Runs at different values of the pressure were performed with SevenNet-0 in SevenNet in order to bring the mean nearest-neighbour distance of Ge3N4 (I-43d) to 1.8609 Å, within 0.0008 Å. Runs can be carried out at 0, 2, 4 and 6 GPa and at no other settings.

The search is started at 6 GPa, which yields 1.8503 Å. It is known that pressure usually brings the atoms closer together. With the value so far too low, 4 GPa was therefore calculated next, giving 1.8553 Å.

The straight line through the two latest values crosses the target at roughly 1.8 GPa. Accordingly, 2 GPa is chosen as the nearest available setting, and 1.8607 Å is obtained. The result therefore agrees with the target of 1.8609 Å within the tolerance, so no further runs were made. In total, three runs were required.